The target is a lattice parameter a of 5.475 Å for AgCl (rock salt), within 0.003 Å. The setting to vary is pressure. Each run uses r2SCAN in VASP. The settings at which a calculation may be performed are restricted to 0, 0.5, 1, 1.5 and 2 GPa.

The search begins at 1 GPa. There the value is 5.507 Å. So far the result was too high. It is known that pressure usually shortens the lattice parameters. That pointed to 1.5 GPa as the next setting. The run gave 5.491 Å. The last two runs give a straight line. That line hits the target at roughly 2.00 GPa. So the next run is at 2 GPa. It yields 5.476 Å. This is within the tolerance. The search ends here.